### Crystals of space group P3m1 with a specified mean nearest-neighbour distance

Target: mean nearest-neighbour distance = 2.55 Å ± 0.01 Å. Candidates: 9 crystals of space group P3m1. Method: LDA in CP2K, one candidate per run. The mean atomic mass of each candidate is already known and is listed below.

<table>
<tr><th>candidate</th><th>mean atomic mass (u)</th></tr>
<tr><td>GaAl3N4</td><td>26</td></tr>
<tr><td>In4SbAs3</td><td>101</td></tr>
<tr><td>Mo4Te3Se3S2</td><td>89</td></tr>
<tr><td>SnPbSeC</td><td>104</td></tr>
<tr><td>Al2InSb3</td><td>89</td></tr>
<tr><td>GaAlP2</td><td>40</td></tr>
<tr><td>Ti3Se4S2</td><td>58</td></tr>
<tr><td>ScSbTe3</td><td>110</td></tr>
<tr><td>Ga4Sb3As</td><td>90</td></tr>
</table>

The choice is guided by earlier results for crystals of space group P3m1, in which a higher mean atomic mass was mostly accompanied by a larger mean nearest-neighbour distance.

In4SbAs3 is calculated first. Its mean nearest-neighbour distance is 2.64 Å. The value is above the target, which calls for a lower mean atomic mass. Ga4Sb3As, at 90 u, gives 2.55 Å. This crystal is the one sought, and the search ends after two runs.